## Finding a crystal with a target Debye temperature among crystals of space group P3m1

In this example we have 13 crystals of space group P3m1 and want to find one whose Debye temperature is 484.1 K, within 20.0 K. The Debye temperature is calculated for one candidate at a time, using PET-OMat-S+D3(BJ) in UPET. The table below lists the mean nearest-neighbour distance of all candidates, taken from calculations done earlier.

| candidate | mean nearest-neighbour distance (Å) |
|---|---|
| AlGa2In3N6 | 1.998 |
| Ga4In4Sb4AsP3 | 2.501 |
| MgZn2SeS2 | 2.362 |
| Al3Ga3As5P | 2.431 |
| Mg2TeS | 2.523 |
| GaInN2 | 2.004 |
| Sc2Ga3InN6 | 2.184 |
| Zn2TeS | 2.413 |
| GaAlN2 | 1.910 |
| Ga4In4Sb4As3P | 2.534 |
| Ga5InP6 | 2.376 |
| Ga2InP3 | 2.384 |
| Zn3Cd3Te5S | 2.633 |

Earlier results for crystals of space group P3m1 show that those with a larger mean nearest-neighbour distance mostly have a lower Debye temperature, and we can use this to guide our choice.

For Zn2TeS, the first candidate, the result is 244.4 K.

Since the result is too low, the next candidate should have a smaller mean nearest-neighbour distance. GaInN2, at 2.004 Å, gives 477.2 K.

Since this result falls within the tolerance, we have found the crystal that matches 484.1 K, after two runs.